## Volume per atom of FeSbO4 (Cmmm) as a function of strain along [010] under uniaxial stress

The aim here is to find the strain along [010] under uniaxial stress at which FeSbO4 (Cmmm) has a volume per atom of 11.30 Å³, within 0.01 Å³. The volume per atom was calculated with r2SCAN in the unnamed code. Only the settings -1.2, 0, +1.2 and +2.4 % are accessible in these calculations.

The search begins at 0 %, with a result of 11.10 Å³.

At this point the value is too low. It is known that stretching a crystal usually gives it more volume. Following this, we chose +2.4 %, which gives 11.30 Å³. The result falls within the tolerance, which completes the search after two runs.